We search for the biaxial strain in the (11-20) plane at which the strain normal to the plane of HfZnO3 (R3c) reaches 1.66 % within 0.10 %, using SevenNet-l3i5 calculations in SevenNet. The available settings are limited to -2, -1, +1 and +2 %.

Our starting point is −1 %, with a result of 0.79 %.

So far the result is too low. From physics, a crystal that is stretched in a plane usually gets thinner across it. This points to −2 %, and the run gives 1.62 %.

This satisfies the tolerance, and the search concludes.